Finding the right pressure for the volume per atom of NbW (Cmmm)

We looked for the pressure that brings the volume per atom of NbW (Cmmm) to 16.71 Å³, with a tolerance of 0.04 Å³, using PBE in GPAW. The calculations could be done at 0, 3, 6, 9 and 12 GPa only.

The run at 0 GPa comes out at 16.89 Å³. Our current value is too high. From physics we expect that pressure lowers the volume per atom. Following that, we chose 6 GPa, and it gave 16.48 Å³. Following a straight line through the two latest points, the target should be at roughly 2.6 GPa. At 3 GPa, the closest setting available, we get 16.68 Å³. This is close enough to 16.71 Å³, and we are done after three runs.